Selecting from films with (001) faces that contain oxygen by surface energy

Among 14 films with (001) faces that contain oxygen, we seek one whose surface energy is 1.12 J/m², to within 0.05 J/m². Runs in SevenNet with SevenNet-l3i5 give the surface energy candidate by candidate.

Earlier calculations supply the mean nearest-neighbour distances listed here for all candidates.

<table>
<tr><th>candidate</th><th>crystal structure</th><th>film</th><th>mean nearest-neighbour distance (Å)</th></tr>
<tr><td>GeO2(001)</td><td>rutile</td><td>4.3 Å</td><td>1.786</td></tr>
<tr><td>CdO(001)</td><td>rock salt</td><td>7.2 Å</td><td>2.354</td></tr>
<tr><td>Sr2CuO3(001)</td><td>Immm</td><td>18.8 Å</td><td>2.151</td></tr>
<tr><td>TaNO(001)</td><td>C2/m</td><td>6.4 Å</td><td>1.944</td></tr>
<tr><td>LiGaO2(001)</td><td>P4_12_12</td><td>6.4 Å</td><td>1.838</td></tr>
<tr><td>HfO2(001)</td><td>rutile</td><td>6.4 Å</td><td>1.951</td></tr>
<tr><td>Ba2HfO4(001)</td><td>I4/mmm</td><td>13.5 Å</td><td>2.289</td></tr>
<tr><td>GeSnO4(001)</td><td>P2_1/c</td><td>5.0 Å</td><td>1.826</td></tr>
<tr><td>LuNbO4(001)</td><td>P2/c</td><td>10.5 Å</td><td>1.960</td></tr>
<tr><td>CdSnO3(001)</td><td>C2/m</td><td>14.1 Å</td><td>2.087</td></tr>
<tr><td>BaO(001)</td><td>rock salt</td><td>5.5 Å</td><td>2.503</td></tr>
<tr><td>LaScO3(001)</td><td>Pnma</td><td>5.6 Å</td><td>2.099</td></tr>
<tr><td>RhO2(001)</td><td>rutile</td><td>7.8 Å</td><td>1.900</td></tr>
<tr><td>YNbO4(001)</td><td>P2/c</td><td>10.6 Å</td><td>1.972</td></tr>
</table>

Earlier results for films with (001) faces that contain oxygen show a trend: as the mean nearest-neighbour distance grows, the surface energy mostly falls. This trend steers the choice of the next candidate. The first candidate is Ba2HfO4(001), with a surface energy of 0.47 J/m². The result stays under the target. The next candidate, YNbO4(001), has a smaller mean nearest-neighbour distance (1.972 Å) and gives 0.80 J/m². Since the value is too low, we choose LiGaO2(001), whose mean nearest-neighbour distance is smaller at 1.838 Å. Its result is 1.28 J/m². The linear estimate from the last two results is a mean nearest-neighbour distance of about 1.883 Å. The nearest remaining candidate is RhO2(001), at 1.900 Å, which gives 1.61 J/m². Contrary to the guide, the result for RhO2(001) drifts from the target. The mean nearest-neighbour distance is only part of the picture. Since the value is too high, we choose LuNbO4(001), whose mean nearest-neighbour distance is larger at 1.960 Å. Its result is 0.81 J/m². The last two results, joined by a straight line, call for a mean nearest-neighbour distance near 1.937 Å. Among the candidates left, TaNO(001) at 1.944 Å comes nearest and gives 1.10 J/m². This crystal is the one the search looks for, and the search ends after six runs.